# Picking a candidate from point defects in crystals that contain sulfur with a given change in volume per atom

To find which of 9 point defects in crystals that contain sulfur has a change in volume per atom of 4.3 % within 0.2 %, I calculated the change in volume per atom for one candidate at a time with r2SCAN+D3(BJ) in VASP. From earlier calculations we already know the distance to the site's neighbours of each candidate:

| candidate | crystal structure | defect | mean distance to neighbours (Å) |
|---|---|---|---|
| HfSeS | P-6m2 | As-doped, cell of 24 atoms | 2.580 |
| TiSnS4 | P-3m1 | In-doped, cell of 24 atoms | 2.592 |
| WMo3Se2S6 | Pmm2 | Br-doped, cell of 24 atoms | 2.624 |
| TiMoS4 | R3m | As-doped, cell of 24 atoms | 2.557 |
| VMoS4 | P-6m2 | Sb-doped, cell of 24 atoms | 2.504 |
| Sn3Se4S2 | Cm | I-doped, cell of 27 atoms | 3.049 |
| Mo2Se3S | P3m1 | 16.7% As | 2.540 |
| Mo4Se5S3 | P3m1 | W-doped, cell of 36 atoms | 2.466 |
| GeSnS4 | P3m1 | 6.25% Cl | 2.656 |

For point defects in crystals that contain sulfur, previous results suggest that the distance to the site's neighbours and the change in volume per atom tend to rise together. So a candidate with a larger distance to the site's neighbours is likely to have a larger change in volume per atom as well.

For Mo2Se3S with 16.7% As, the first one tried, the change in volume per atom is −0.9 %. The result is below the target, so I moved to a crystal with a larger distance to the site's neighbours, namely I-doped Sn3Se4S2 (3.049 Å). That gives 4.4 %. So this crystal is the one, found after two runs.